For Li2TaNbO6 (R3), the pressure is sought at which the minimum direct gap equals 3.67 eV to within 0.01 eV. The calculations employ PBEsol and were run in the unnamed code. It should be noted that results can be obtained only at 0, 2, 4, 6 and 8 GPa.

The initial run was made at 0 GPa and produced 3.58 eV. The starting setting was the most extreme one available. Its value fell short of the target. Settings on the far side do not exist, so the search moved the other way. With 2 GPa, the value is 3.63 eV. A straight line through the last two runs reaches the target at about 3.6 GPa. The nearest available setting is 4 GPa, which gave 3.67 eV. This lies within the tolerance of the target, and the search is concluded after three runs.

The following table records each of these runs in the sequence in which it was performed.

```
pressure (GPa),minimum direct gap (eV)
0,3.58
2,3.63
4,3.67
```